### Screening crystals of space group Pnma for a specified maximum zone-centre phonon frequency without LO shift

The question was which of 10 crystals of space group Pnma has a maximum zone-centre phonon frequency without LO shift of 329.96 cm⁻¹, within 20.00 cm⁻¹. The maximum zone-centre phonon frequency without LO shift was calculated with PET-MAD-S 1.6 in UPET, for one candidate at a time. For each candidate the volume per atom was known beforehand from earlier calculations, as shown in the following table.

| candidate | volume per atom (Å³) |
|---|---|
| AgSbS | 26.95 |
| CsAlH4 | 19.55 |
| CuAsS2 | 19.84 |
| HfPtSi | 16.00 |
| TiPtSi | 14.80 |
| ZrPtSi | 16.38 |
| WAsO5 | 15.15 |
| LaSeBr | 27.96 |
| WSbO5 | 16.58 |
| HfTaSi | 17.42 |

Among crystals of space group Pnma, earlier results indicate that the maximum zone-centre phonon frequency without LO shift is mostly lower where the volume per atom is larger. This served as a guide in the search.

1. The search was started with WAsO5, which gave 944.30 cm⁻¹.
2. To bring the result down, CuAsS2 was taken next, as its volume per atom of 19.84 Å³ is larger. It gave 375.41 cm⁻¹.
3. Too high a result was obtained, and the next candidate, AgSbS, was picked for its larger volume per atom of 26.95 Å³. Its result is 337.09 cm⁻¹.

This agrees with the target of 329.96 cm⁻¹ within the tolerance, and the search was concluded with this crystal. In total, three runs were made.